To find the biaxial strain in the (0001) plane that brings the band gap of ScInO3 (P6_3/mmc) to 2.32 eV (within 0.01 eV), a series of rev-vdW-DF2 calculations was run in VASP. Relaxation of the crystal structures had been carried out with PBEsol beforehand. Only the following settings can be checked: -0.75, 0, +0.75 and +1.5 %.

First, at 0 %: 2.42 eV. Since the value is too high and the direction is not yet known, a second run was made at +1.5 %. It gives 2.22 eV. On a linear estimate the target lies at about +0.75 %. Running at the nearest available setting, +0.75 %, yields 2.32 eV. The result meets the target (2.32 eV) within tolerance. Search complete.